I wanted to find out which of 15 crystals of space group R-3m had a band gap of 4.3 eV, within 0.3 eV. The candidates were calculated one at a time with GLLB-SC in GPAW 26.7.0. For the geometry, structures that had previously been relaxed with PBEsol were used.

The following table lists the candidates with their mean atomic mass, which did not need to be calculated.

| candidate | mean atomic mass (u) |
|---|---|
| Mg2NCl | 24.5 |
| Zr3Ge3N8 | 43.1 |
| NaScO2 | 25.0 |
| CaCdF4 | 38.1 |
| KLiI2O8 | 35.7 |
| LiRhO2 | 35.5 |
| CdGeN2 | 53.3 |
| ZnPtF6 | 46.8 |
| NaInSe2 | 73.9 |
| RbKSn2O3 | 58.6 |
| GaInN2 | 53.1 |
| Sr2BIN2 | 56.8 |
| ZrSn3S8 | 58.7 |
| NaSbSe2 | 75.7 |
| BaCaF4 | 42.2 |

For crystals of space group R-3m, earlier results had shown that a higher mean atomic mass mostly went with a smaller band gap. The next candidate was chosen with this in mind.

For the first candidate, NaInSe2, the band gap was 2.3 eV.

Because the result was too low, the search turned to a lower mean atomic mass. RbKSn2O3, with a mean atomic mass of 58.6 u, gave 2.2 eV.

With RbKSn2O3, the value moved away from the target instead of toward it. This showed that the mean atomic mass alone did not decide the result, and the search was continued. To bring the value up, a candidate with a lower mean atomic mass was needed. The choice was ZnPtF6, at 46.8 u, and its result was 4.3 eV.

The result for ZnPtF6 was 4.3 eV, which met the target of 4.3 eV. The search took three runs.